## Searching crystals that contain zirconium for a target minimum direct gap

To find a crystal among 17 crystals that contain zirconium with a minimum direct gap of 3.683 eV to within 0.100 eV, sequential PBE calculations were carried out in ABINIT. For each candidate, the formation energy had been obtained in earlier calculations. These values are shown below.

```
candidate              formation energy (eV/atom)
Zr3HfSe8 (P-4m2)                           -1.074
Zr3GeO8 (C2/m)                             -2.864
BaCaZr2O6 (Fm-3m)                          -3.165
ZrCoBi (half-Heusler)                      -0.412
Zr2HfTiS8 (I-42m)                          -1.271
ZrTiPb2O6 (Fm-3m)                          -2.335
ZrAlIn2BO6 (R3m)                           -2.133
SrZrO3 (Imma)                              -3.259
Zr2SiGeO8 (Cmm2)                           -2.598
Mg2ZrSiO6 (R3)                             -2.820
Sr2ZrHfO6 (P4mm)                           -3.260
ZrSiO4 (Cmmm)                              -2.776
Li2ZrWO6 (R3)                              -2.542
ZrCoSb (half-Heusler)                      -0.742
ZrHfGe2O8 (I-4)                            -2.529
Cs4ZrSnI12 (R-3m)                          -1.248
ZrTi3O8 (P1)                               -3.074
```

The selection relied on a trend observed earlier for crystals that contain zirconium: where the formation energy was higher, the minimum direct gap was mostly smaller.

The search started with ZrSiO4 and obtained 1.401 eV. To raise the result, we selected SrZrO3, whose formation energy of -3.259 eV/atom was lower, and obtained 3.670 eV. With 3.670 eV, SrZrO3 satisfied the target, and the search ended after two runs.